### Screening crystals that contain silver for a target Debye temperature

From a set of 9 crystals that contain silver, a crystal with a Debye temperature of 246 K is sought, with a tolerance of 8 K. The Debye temperature is computed for one candidate at a time using MACE-MPA-0 in MACE.

The mean atomic mass is already known for each candidate and is listed in the following table.

<table>
<tr><th>candidate</th><th>structure</th><th>mean atomic mass (u)</th></tr>
<tr><td>Sr2AgIO6</td><td>Fm-3m</td><td>50.60</td></tr>
<tr><td>TlAgTe</td><td>P4/nmm</td><td>146.62</td></tr>
<tr><td>Zn2AlAgTe4</td><td>I-42m</td><td>97.00</td></tr>
<tr><td>FeAgAs</td><td>P4/nmm</td><td>79.55</td></tr>
<tr><td>Ti2ZnAg</td><td>P4/mmm</td><td>67.25</td></tr>
<tr><td>Na3AgGe2S6</td><td>P1</td><td>42.87</td></tr>
<tr><td>TlAg3Se2</td><td>C2/m</td><td>114.32</td></tr>
<tr><td>AlGaAg2Se4</td><td>I-4</td><td>78.54</td></tr>
<tr><td>TaNbAg2O6</td><td>R3</td><td>58.56</td></tr>
</table>

Among crystals that contain silver, a higher mean atomic mass has mostly been found together with a lower Debye temperature in earlier results, and the search is directed accordingly.

TlAg3Se2 is taken as the first candidate. The calculated Debye temperature is 123 K.

As the result is too low, a candidate with a lower mean atomic mass is taken next. For Ti2ZnAg (67.25 u), the calculation gives 331 K.

From the last two results, a linear estimate indicates a mean atomic mass of approximately 86.49 u. The next candidate is therefore FeAgAs (79.55 u), with the result 247 K.

The value agrees with the target of 246 K within the tolerance, so this crystal is the one being looked for.